The question is which of 12 crystals of space group Pnma reaches a volume per atom of 17.4 Å³, within 0.9 Å³. Each candidate is calculated in turn, with r2SCAN in VASP.

The table gives the known mean atomic mass of each candidate.

| candidate | mean atomic mass (u) |
|---|---|
| CdTiO3 | 41.65 |
| K2PO3F | 25.17 |
| MoP | 63.46 |
| Na2ZnBr4 | 61.57 |
| Ba2CdTe3 | 128.31 |
| Ni3B | 46.72 |
| BaCeO3 | 65.09 |
| Ba2CdS3 | 80.54 |
| ZnBiS | 102.14 |
| CoC | 35.47 |
| Co2B | 42.89 |
| Ba2CdSe3 | 104.00 |

Earlier data on crystals of space group Pnma: mean atomic mass and volume per atom mostly rise together. So a higher mean atomic mass points to a larger volume per atom. This guides the selection.

The first candidate, ZnBiS, gives 27.5 Å³.

The last result is too high, so the search moves to a lower mean atomic mass. BaCeO3 (65.09 u) gives 17.1 Å³.

This crystal meets the target. The search is complete.